**Locating the pressure at which CdSnO2 (P4mm) reaches a target density**

Calculations with vdW-DF-cx in SIESTA 5.4.2 determine the pressure at which CdSnO2 (P4mm) has a density of 5.95 g/cm³, to within 0.02 g/cm³. Runs are available only at 0, 1, 2 and 3 GPa.

At 0 GPa the result is 5.82 g/cm³. The result so far is too low, and pressure raises the density. This points to 2 GPa, which gives 6.06 g/cm³.

The last two runs, joined by a straight line, put the target near 1.1 GPa. The run at 1 GPa, the closest setting available, gives 5.94 g/cm³. The target was 5.95 g/cm³. This result is within tolerance, and the search stops here.